Searching crystals of space group R3m for a target minimum direct gap

Target: a minimum direct gap of 1.8 eV ± 0.1 eV, among 9 crystals of space group R3m. Each minimum direct gap is calculated individually with PBE+U in Quantum ESPRESSO 7.5. All calculations start from structures relaxed with PBE.

For all candidates, the mean atomic mass is known in advance:

```
candidate,mean atomic mass (u)
Mg2ZnGeO4,31.3
MgZn3HgTe5,105.9
TiSnPb2O6,67.7
Cd2TeSe,107.8
MgZnO2,30.4
MgZn3HgS5,58.1
Zn2TeSe,84.3
Zn4TeSeS2,66.5
Mg2ZnCdO4,36.3
```

For crystals of space group R3m, earlier results link a higher mean atomic mass to a smaller minimum direct gap in most cases. This trend guides which candidate is tried next.

For Zn2TeSe, the first candidate, the calculated minimum direct gap is 0.5 eV.

Below the target, so the search turns to a lower mean atomic mass. Mg2ZnCdO4, at 36.3 u, yields 1.5 eV.

Too low. The next candidate, MgZnO2, has a lower mean atomic mass of 30.4 u and gives 1.8 eV.

This crystal meets the target of 1.8 eV within tolerance, so the search stops.